The target is a lattice parameter a of 3.9125 Å for Bi2SeO2 (I4/mmm), within 0.0030 Å, and the setting to find is the pressure. The runs used MACE-MPA-0 in MACE. Settings other than 0, 1.5, 3 and 4.5 GPa cannot be run.

I started at 4.5 GPa, which gives 3.8783 Å.

The value so far is too low. Since pressure usually shortens the lattice parameters, the next run was 1.5 GPa, which gave 3.9139 Å. The target is met at 1.5 GPa, with 3.9139 Å, after two runs in total.